At what share of Zn replaced by Hg does ZnSe (wurtzite) reach a Debye temperature of 241.9 K, to within 5.0 K? Calculations with Stillinger-Weber in LAMMPS 22 Jul 2025 can settle this. The settings available are 0, 25, 50, 75 and 100 %. No other values can be run.

I started at 0 %, which gives 266.3 K. Too high on the first try, and that try was already at one end of the range. So the remaining candidates all lie on one side, and the next run uses 50 %, giving 204.3 K.

From the last two results, a straight line hits the target at roughly 20 %. The nearest setting, 25 %, gives 243.2 K. That meets the target within the tolerance, and the search ends here.